Finding the strain along [100] under uniaxial stress that gives ZrO2 (P2_1/c) a chosen band gap

For ZrO2 (P2_1/c), we need the strain along [100] under uniaxial stress at which its band gap comes to 3.625 eV within 0.004 eV. We find it with PBEsol runs in the unnamed plane-wave code. The available settings are -2.4, -1.2, 0, +1.2 and +2.4 %, and runs are limited to these.

We start at 0 % and obtain 3.588 eV. Since the result falls short and a single run cannot show the direction, we probe -2.4 %. The result is 3.623 eV. This lies within the tolerance of the target, so the search ends after two runs.